For Si5C (I-4m2), we looked for the strain along [001] under uniaxial stress at which the volume per atom was 16.548 Å³, give or take 0.020 Å³. We ran r2SCAN in the unnamed code at one setting after another. We could only run calculations at -2, -1, 0, +1 and +2 %, so we limited the search to these settings.

We started at 0 % and got 16.484 Å³.

We were too low at this stage. Since stretching a crystal usually gives it more volume, we moved to +1 %, on the side that should correct this. That run gave 16.557 Å³.

The value lay within the tolerance, and the search was complete after two runs.

If we interpolated between our runs, exactly 16.548 Å³ would come at about +0.88 %.